At which pressure does the volume per atom of KInPd (half-Heusler) come to 29.0 Å³, within 0.2 Å³? Calculations with PBE in GPAW 26.7.0 answer this. Runs are available only at the following settings: 0, 1.5, 3 and 4.5 GPa.

A first run at 3 GPa yields 26.6 Å³.

So far the result is too low. It is known that pressure lowers the volume per atom, which points the search toward 1.5 GPa. That run gives 27.6 Å³.

A linear estimate based on the last two runs suggests −0.6 GPa. Since 0 GPa is the nearest setting available, that is where the next run goes. It gives 29.0 Å³.

This is close enough to 29.0 Å³, so no further runs are needed.